Calculations with PET-MAD-S 1.6 in UPET are used to find which of 10 crystals of space group C2/m that contain germanium has a density of 10.6 g/cm³ to within 0.3 g/cm³, treating one candidate at a time.

The table below gives the known mean atomic mass of every candidate.

| candidate | mean atomic mass (u) |
|---|---|
| Ge3SnTe4 | 105.88 |
| Pt3Ge | 164.47 |
| SiGe2 | 57.78 |
| Ge3SnS4 | 58.10 |
| Ge3SnSe4 | 81.56 |
| SiGe3 | 61.49 |
| TaWSi2Ge2 | 94.37 |
| Si2GeSnO8 | 31.29 |
| WSiGe | 94.85 |
| SiGe2Sn | 73.01 |

For crystals of space group C2/m that contain germanium, the density is mostly higher where the mean atomic mass is higher, according to earlier results. This relation informs the selection. The first calculation concerns SiGe2. Its density comes out at 4.4 g/cm³. Because the result lies below the target, the choice falls on a crystal with a higher mean atomic mass, namely WSiGe (94.85 u). The calculated value is 11.1 g/cm³. The straight line defined by the two most recent results reaches the target at a mean atomic mass near 92.08 u. Accordingly, TaWSi2Ge2 is calculated next, its mean atomic mass of 94.37 u being the closest among those left. The result is 10.7 g/cm³. This lies within the tolerance, and the crystal is accordingly the one being looked for.